Question: which of the 11 crystals that contain copper reaches a formation energy of −0.74 eV/atom, within 0.09 eV/atom? It is answered by calculating one candidate at a time with SevenNet-0 in SevenNet.

The table gives the known mean atomic mass of the candidates:

```
candidate,structure,mean atomic mass (u)
HfZnCu2S4,I-42m,62.4
AlCuF4,R-3m,27.8
Al3CuAg,P3m1,50.5
Co2NiCu4Pt,P4mm,78.2
InCu4Ag,F-43m,79.5
CuSO4,F-43m,26.6
CuPd,CsCl type,85.0
CuScO2,R-3m,35.1
Ga4NiCu4Au,P4mm,78.9
Lu2CuS4,I4/mmm,77.4
CuSbSe2,R3m,85.8
```

For crystals that contain copper, earlier results suggest that a higher mean atomic mass mostly comes with a higher formation energy. The candidates are picked with this in mind.

The first candidate is Ga4NiCu4Au, with a formation energy of −0.06 eV/atom.

Since the value is too high, the search moves to a lower mean atomic mass. The choice is HfZnCu2S4 (62.4 u), which gives −0.77 eV/atom.

Since this result meets the target within the tolerance, this crystal is the answer.